Which of 9 crystals of four elements has a minimum direct gap of 2.0 eV, within 0.1 eV? The minimum direct gap is calculated with rev-vdW-DF2 in VASP, one candidate at a time. Previous work has computed the formation energy for each candidate. The table collects these values.

```
candidate    structure  formation energy (eV/atom)
SiSnS2F2        Pmn2_1                     -1.4677
Sn3Pb5TeSe7         Pm                     -0.5024
Pb4TeSe2S         Pmm2                     -0.5204
WMoSe3S             Pm                     -0.7130
InGe2SbS5         P3m1                     -0.4376
WSiSb2O8            Pm                     -1.9617
Sc3GeSbSe7        P3m1                     -1.1465
ZrPtSe2S2         P3m1                     -0.9638
MgGe2Sn3O6        P4mm                     -1.5200
```

For crystals of four elements, the formation energy and the minimum direct gap tend to move in opposite directions. Earlier results show that a higher formation energy mostly means a smaller minimum direct gap. The search follows that hint.

The first candidate is InGe2SbS5. Its minimum direct gap comes out at 0.7 eV.

That is too low, so the next candidate should have a lower formation energy. The choice is MgGe2Sn3O6, whose formation energy is -1.5200 eV/atom. It gives 2.0 eV.

That makes this crystal the answer. It took two runs to find it.